# Finding the pressure that gives AlGaPN (R3m) a wanted density

Question: at what pressure is the density of AlGaPN (R3m) equal to 4.030 g/cm³, within 0.010 g/cm³? Method: r2SCAN calculations with the unnamed code. The choice is limited to 0, 2.5, 5 and 10 GPa, the only settings at which runs can be made.

At 0 GPa, the first result is 3.886 g/cm³. Because pressure raises the density, a value that is too low points to 5 GPa. That run gives 4.035 g/cm³. That is close enough to 4.030 g/cm³, so we stop.